**Ba3ZrTi2O9 (P4/mmm): biaxial strain in the (001) plane required for a target density**

Search over the biaxial strain in the (001) plane for Ba3ZrTi2O9 (P4/mmm), target density 6.295 g/cm³, tolerance 0.020 g/cm³. Method PBEsol, program VASP. Available settings for the runs: -3.6, -2.4, -1.2 and 0 %. No other values can be run.

The first calculation, at 0 %, yields 6.197 g/cm³. So far the value is too low. The next run uses -2.4 %, chosen because stretching a crystal usually lowers its density. It gives 6.406 g/cm³. A straight line through the last two runs reaches the target at about -1.1 %. Nearest available setting -1.2 %: 6.301 g/cm³. The target was 6.295 g/cm³, and this result is within tolerance. Done.